A wanted ionisation energy among films that contain scandium

Task: among 9 films that contain scandium, find one with an ionisation energy of 4.121 eV, within 0.050 eV. The ionisation energy is calculated one candidate at a time with PBE in the unnamed plane-wave code.

Below, the mean nearest-neighbour distance of each candidate, taken from earlier calculations.

```
candidate          crystal structure                     film  mean nearest-neighbour distance (Å)
Sc3InN4(110)                  P4/mmm                    9.1 Å                                 2.21
YSc3Ga2In3N9(010)                  –   7 Å, Ga at the surface                                 2.21
YScN2(001)                         –    9 Å, Y at the surface                                 2.25
ScAlIn2N4(010)                    Cm                    5.2 Å                                 1.97
Sc3AlN4(010)                    C2/m                    6.2 Å                                 1.98
ScAlMgO4(11-20)                  R3m                    8.2 Å                                 1.91
Y2ScInN4(100)                 I4/mmm                    4.8 Å                                 2.23
ScAl6In2N9(11-20)                  –  10 Å, Sc at the surface                                 1.91
LuScPt2Bi2(11-20)                R3m                    4.7 Å                                 2.67
```

In earlier results on films that contain scandium, mean nearest-neighbour distances and ionisation energies mostly move in opposite directions: a larger mean nearest-neighbour distance, a lower ionisation energy. That guides the choice.

1. The first candidate is ScAlMgO4(11-20). Its ionisation energy comes out as 5.644 eV.
2. Above target, so YScN2(001) is chosen for its larger mean nearest-neighbour distance of 2.25 Å. It yields 2.217 eV.
3. Joining the last two results by a straight line points to a mean nearest-neighbour distance of roughly 2.06 Å. Sc3AlN4(010) lies nearest with 1.98 Å and yields 3.535 eV.
4. Below target, so ScAlIn2N4(010) is chosen for its smaller mean nearest-neighbour distance of 1.97 Å. It yields 4.637 eV.

In total, four runs were made. Following the rule that guided the search, the results point to a mean nearest-neighbour distance between 1.97 Å and 1.98 Å. No untried candidate has a mean nearest-neighbour distance there. The closest one was ScAlIn2N4(010), at 4.637 eV. This ends the search without a match.